# Biaxial strain in the (10-10) plane and the in-plane stress of ZnO (wurtzite)

At which biaxial strain in the (10-10) plane does the in-plane stress of ZnO (wurtzite) reach 2.1 GPa, within 0.5 GPa? Calculations with r2SCAN in VASP 6.6.1 answer this. We can compute results at -2.4, -1.2, +1.2 and +2.4 %, and at no other setting.

The first run, at −2.4 %, gives −4.4 GPa.

The current result is too low. Because more stretching needs more tensile stress, the search turned to +1.2 %, which gave 2.4 GPa.

The result lies within the tolerance. No further runs are needed.

The runs suggest, by interpolation, that 2.1 GPa is reached exactly at about +1.04 %.